We want the pressure at which InN (wurtzite) has a mean nearest-neighbour distance of 2.1520 Å, within 0.0010 Å. To find it, runs are made with AM05 in ABINIT 10.8.3. Calculations can be run only at the following settings: 0, 1.5, 3 and 4.5 GPa.

The search starts at 0 GPa. The result there is 2.1598 Å. The current value is too high. It is known that pressure usually brings the atoms closer together, so the appropriate next step is 1.5 GPa, for which the value is 2.1519 Å. That is close enough to the target to count, and the search ends here. To reach 2.1520 Å exactly, interpolation between the runs suggests a setting of about 1.48 GPa.